Finding the pressure that gives NiPtSi (half-Heusler) the Fermi velocity I want

The aim is to locate the pressure for which the Fermi velocity of NiPtSi (half-Heusler) comes to 6.573 ×10⁵ m/s within 0.040 ×10⁵ m/s, using revPBE in GPAW 26.7.0. Only 0, 5, 10, 15 and 20 GPa are available as settings for the runs.

The search begins at 0 GPa, which gives 6.349 ×10⁵ m/s.
The first run used the setting at the very end of the range, and its result was too low, so the search continued with the settings on the only side left, beginning with 5 GPa. It gave 6.563 ×10⁵ m/s.
That is within the tolerance of the target, so the search stops here.